Finding the pressure that gives Si5Ge (P3m1) a chosen volume per atom

For Si5Ge (P3m1), which pressure gives a volume per atom of 20.45 Å³, within 0.04 Å³? We answer this with calculations in LAMMPS 22 Jul 2025, using Tersoff. The choice of settings is limited to 0, 1, 2, 3 and 4 GPa, and no further values can be calculated.

A first calculation at 4 GPa yields 19.65 Å³. As things stand the result is too low. We know that pressure lowers the volume per atom, and this points towards 3 GPa. That setting gives 19.83 Å³. Drawing a straight line through the last two results, we expect the target at about -0.4 GPa. The nearest setting we can use is 0 GPa. It gives 20.44 Å³. The value lies inside the tolerance, so the search finishes with three runs.